The question was what biaxial strain in the (0001) plane brings the strain normal to the plane of ZnCr4SiC2 (P-6m2) to 0.627 %, give or take 0.100 %. I searched for the answer with PBEsol in VASP. Any run I do has to be at one of -1.6, -0.8, +0.8 and +1.6 %, as no other settings are possible.

My first run, at −1.6 %, gave 1.299 %.

The last result was too high, and since a crystal that is stretched in a plane usually gets thinner across it, −0.8 % was the sensible next setting. That run gave 0.647 %. This meets the target of 0.627 % within the tolerance, and I ended the search after two runs.